Search for a chosen formation energy among crystals of four elements

The search looks among 15 crystals of four elements for one with a formation energy of -0.9508 eV/atom, within 0.1000 eV/atom. Each candidate is calculated in turn with PBEsol in the unnamed plane-wave code. Each candidate's mean atomic mass is known beforehand, as listed below.

```
candidate            mean atomic mass (u)
MgCd5Se3S3 (P3m1)                   76.62
Co2Ni2SiGe (P-6m2)                  55.99
LiSiBO4 (I-4)                       15.69
Zn2GeSnO6 (R3)                      41.81
Ni4Pt4Si5Ge3 (Pm)                   85.84
LaY2TiO6 (P3m1)                     46.06
Zn2AlAuTe4 (I-42m)                 108.14
ZnCu2SiS4 (Pmn2_1)                  43.60
ZrTi2Pb3O9 (Pm)                     63.50
In2Co3Pd3Sn2 (Pmm2)                 96.31
TiSi2GeO8 (C2)                      25.39
Sr4TaRhO8 (C2/m)                    54.45
Cs2CuPBr6 (P4/mmm)                  83.98
La2TiInO6 (P4/mmm)                  53.65
Zr2TaSbN4 (P-6m2)                   67.65
```

Earlier results for crystals of four elements show that those with a higher mean atomic mass mostly have a higher formation energy. This trend guided the choice of candidates. First, Ni4Pt4Si5Ge3 is tried. It gives a formation energy of -0.5759 eV/atom. The result is above the target. So the next candidate has a lower mean atomic mass: Cs2CuPBr6, at 83.98 u. It gives -1.0395 eV/atom. This is the crystal that was looked for. No further crystals were checked.